### Matching a target ionisation energy within a set of films with (001) faces

The task is to identify, among 15 films with (001) faces, a crystal whose ionisation energy equals 8.6 eV within 0.3 eV. Calculations are performed with HSE06@PBE in GPAW 26.7.0 for one candidate at a time. All calculations start from crystal structures that had been relaxed beforehand with r2SCAN.

The following table lists the band gap of each candidate, as known from earlier calculations.

| candidate | crystal structure | film | band gap (eV) |
|---|---|---|---|
| YAsO4(001) | I4_1/a | 11.1 Å | 5.82 |
| NaBF4(001) | Cmcm | 10.4 Å | 10.04 |
| Pb2TeSe(001) | C2/m | 14.5 Å | 0.95 |
| SnS2(001) | Fd-3m | 7.8 Å | 1.93 |
| SiGe2(001) | C2/c | 9.7 Å, H-capped | 1.59 |
| SiGeO4(001) | C2 | 19.0 Å | 5.06 |
| NaH(001) | rock salt | 12.0 Å | 4.10 |
| InAlN2(001) | – | 8 Å, In at the surface | 1.05 |
| Na3SbS4(001) | I-43m | 7.1 Å | 3.31 |
| MgO(001) | rock salt | 4.2 Å | 4.93 |
| CaZnF4(001) | I4_1/a | 11.0 Å | 7.49 |
| InCl(001) | Cmcm | 11.2 Å | 2.35 |
| KNaTe(001) | Pnma | 4.6 Å | 2.48 |
| GeSnO4(001) | I4_1/a | 8.0 Å | 2.99 |
| RuS2(001) | Pnnm | 19.8 Å | 0.96 |

The choice of candidate follows a trend seen in earlier results for films with (001) faces: where the band gap is larger, the ionisation energy is mostly higher as well.

The first candidate is NaBF4(001), for which the ionisation energy comes out as 11.1 eV. This is too high, so the next candidate should have a smaller band gap. We choose CaZnF4(001), whose band gap is 7.49 eV, and obtain 10.3 eV. The straight line through the last two results hits the target near 2.07 eV in band gap. Of the crystals left, SnS2(001) is nearest, with 1.93 eV. It comes out at 6.6 eV. By a straight line through the last two results, the target lies near a band gap of 4.94 eV. MgO(001) comes closest among the rest (4.93 eV) and gives 6.5 eV. The calculation for MgO(001) does not follow the rule of thumb and leaves the value further from the target. The band gap is therefore not the sole factor, and the search continues. To raise the value toward the target, a crystal with a larger band gap is chosen next: YAsO4(001), at 5.82 eV, which gives 8.7 eV. The crystal therefore matches the target within the tolerance and is the one the search was looking for.